We want the pressure at which LaP (rock salt) has a volume per atom of 26.7 Å³, to within 0.1 Å³. To find it we run PBEsol in Quantum ESPRESSO at several settings. Runs are possible only at 0, 2, 4 and 8 GPa.

A first calculation at 4 GPa yields 25.5 Å³. The value so far is too low. Since pressure lowers the volume per atom, the next setting to try is 0 GPa, which gives 26.7 Å³. That is within the tolerance, so the search ends here.